**A target bulk modulus among crystals that contain cadmium**

This section searches 11 crystals that contain cadmium for one with a bulk modulus of 50.9 GPa, to within 3.0 GPa. Candidates are calculated one at a time with PET-OMat-S in UPET 0.3.1. Earlier calculations give the mean nearest-neighbour distance for each candidate, as shown in the following table.

```json
[
  {"candidate": "Cd4HgTe5 (Imm2)", "mean nearest-neighbour distance (Å)": 2.87},
  {"candidate": "CdNi4HgO8 (I-4m2)", "mean nearest-neighbour distance (Å)": 1.99},
  {"candidate": "Mg4Cd4Te5Se3 (Pm)", "mean nearest-neighbour distance (Å)": 2.71},
  {"candidate": "Mg2ZnCdTe4 (P3m1)", "mean nearest-neighbour distance (Å)": 2.78},
  {"candidate": "CaZnCd2O4 (P3m1)", "mean nearest-neighbour distance (Å)": 2.14},
  {"candidate": "MnCrCd2Pt2 (R3m)", "mean nearest-neighbour distance (Å)": 2.73},
  {"candidate": "Cd4Te3S (Pm-3m)", "mean nearest-neighbour distance (Å)": 3.00},
  {"candidate": "Zn2CdNiO4 (Amm2)", "mean nearest-neighbour distance (Å)": 2.01},
  {"candidate": "MnCrCd2Pt2 (Cm)", "mean nearest-neighbour distance (Å)": 2.72},
  {"candidate": "ZnCd7Te8 (P3m1)", "mean nearest-neighbour distance (Å)": 2.83},
  {"candidate": "SrCd3Se4 (Pm-3m)", "mean nearest-neighbour distance (Å)": 2.96}
]
```

The choice was guided by a trend seen in earlier results for crystals that contain cadmium, namely that a larger mean nearest-neighbour distance mostly comes with a lower bulk modulus.

The first candidate is CdNi4HgO8, and its bulk modulus comes out as 121.4 GPa.

As this is above the target, the next candidate is MnCrCd2Pt2 (Cm), whose mean nearest-neighbour distance of 2.72 Å is larger. Its calculation yields 107.7 GPa.

The value exceeds the target, and the search therefore moves to a larger mean nearest-neighbour distance. For SrCd3Se4, with a mean nearest-neighbour distance of 2.96 Å, the result is 53.2 GPa.

The result agrees with the target of 50.9 GPa within the tolerance, and the search among the crystals ends here.